At which shear strain between [110] and [001] does GaAs (zinc blende) have a minimum direct gap of 1.80 eV, within 0.04 eV? To find out, we run PBE0@PBE calculations in GPAW at several settings. The geometries were taken from an earlier relaxation with PBEsol, a method different from the one used here. Calculations are available only at 0, +2.25, +4.5 and +6.75 %, so the answer has to be chosen from among these settings.

The first run, at +4.5 %, gives 1.49 eV.

The result falls short of the target, and one run cannot tell us which way to go. A second run at 0 % gives 1.79 eV.

With 1.79 eV at 0 %, the target of 1.80 eV is met, and the search ends after two runs.